## Picking one of the selenium-doped crystals by its gap between filled and empty levels

Using r2SCAN in the unnamed code, I went through 11 selenium-doped crystals one at a time to find one with a gap between filled and empty levels of 0.6 eV, allowing 0.1 eV.

I started from the change in volume per atom values that earlier calculations had produced for the candidates:

| candidate | crystal structure | defect | change in volume (%) |
|---|---|---|---|
| Al2Ga2As3P | P-4m2 | Se-doped, cell of 32 atoms | 0.99 |
| LiH3C3N3ClO3 | R3m | Se-doped, cell of 56 atoms | 2.22 |
| In2AsP | R3m | Se-doped, cell of 28 atoms | 1.47 |
| CuScO2 | P6_3/mmc | Se-doped, cell of 32 atoms | 1.98 |
| MgGeAs2 | I-42d | Se-doped, cell of 32 atoms | 1.56 |
| NbInO4 | P2/c | Se-doped, cell of 24 atoms | 7.16 |
| Si3N4 | P31c | Se-doped, cell of 28 atoms | 3.37 |
| Y2O3 | Ia-3 | Se-doped, cell of 40 atoms | 2.91 |
| CdHgS2 | Pna2_1 | Se-doped, cell of 32 atoms | 0.81 |
| Nb3AsP2 | C2 | Se-doped, cell of 36 atoms | 0.55 |
| CaV2O6 | C2/m | Se-doped, cell of 54 atoms | 3.62 |

Earlier results for selenium-doped crystals showed that those with a larger change in volume per atom mostly had a larger gap between filled and empty levels, so I used that to guide the choice.

First I calculated Se-doped Nb3AsP2. Its gap between filled and empty levels was 0.0 eV. Too low, so I moved to a larger change in volume per atom and tried Se-doped In2AsP, whose change in volume per atom is 1.47 %. The result was 0.0 eV. That was too low, so I took a crystal with a larger change in volume per atom next: Se-doped LiH3C3N3ClO3, with a change in volume per atom of 2.22 %. It gave 0.8 eV. From a linear estimate based on the last two results, the target corresponded to a change in volume per atom of roughly 2.03 %. The closest remaining candidate was Se-doped CuScO2, at 1.98 %, which gave 2.0 eV. The step to Se-doped CuScO2 led away from the target, against expectation, so the change in volume per atom did not tell the whole story. The search continued. Since the value was too high, I went for Se-doped MgGeAs2, with a smaller change in volume per atom of 1.56 %. It came out at 0.6 eV. That was within the tolerance of the target, so this crystal was the one I was looking for.